Among 11 crystals that contain niobium, we looked for one with a density of 4.82 g/cm³, within 0.20 g/cm³. The density was calculated with PBEsol in Quantum ESPRESSO, candidate by candidate.

For each candidate, the mean atomic mass was known in advance. The table gives it.

| candidate | structure | mean atomic mass (u) |
|---|---|---|
| NbCr2N3 | Immm | 39.8 |
| La3YTa2Nb2O16 | C2 | 54.6 |
| Nb2B2SO7 | Cm | 29.3 |
| RbNbS3 | Amm2 | 54.9 |
| K3TaNbSbO9 | Amm2 | 43.8 |
| K3NbO8 | I-42m | 28.2 |
| LaNbO4 | P-4m2 | 49.3 |
| TaNbN | P31m | 96.0 |
| TaNbAl6 | P4/mmm | 54.5 |
| Nb6CN2 | P312 | 66.4 |
| Ta2NbSi6 | C222 | 69.3 |

Among crystals that contain niobium, a higher mean atomic mass had mostly gone with a higher density in earlier results. We used this to choose.

We started with TaNbAl6. It gave 5.80 g/cm³. The result was above the target. We chose LaNbO4, whose mean atomic mass was lower at 49.3 u. It gave 6.63 g/cm³. Against the rule of thumb, LaNbO4 took us further from the target. Clearly mean atomic mass was not the only factor. The search continued. With the result above the target, NbCr2N3 is chosen for its lower mean atomic mass of 39.8 u. It gives 7.17 g/cm³. The value for NbCr2N3 went the wrong way. Mean atomic mass did not explain everything. We kept searching. With the result above the target, we turned to K3NbO8, whose mean atomic mass of 28.2 u is lower. It yielded 3.16 g/cm³. The linear estimate gave a mean atomic mass of about 33.0 u. Nb2B2SO7, at 29.3 u, was the nearest candidate left. Its result was 4.85 g/cm³. Nb2B2SO7 met the target with 4.85 g/cm³. We stopped after five runs.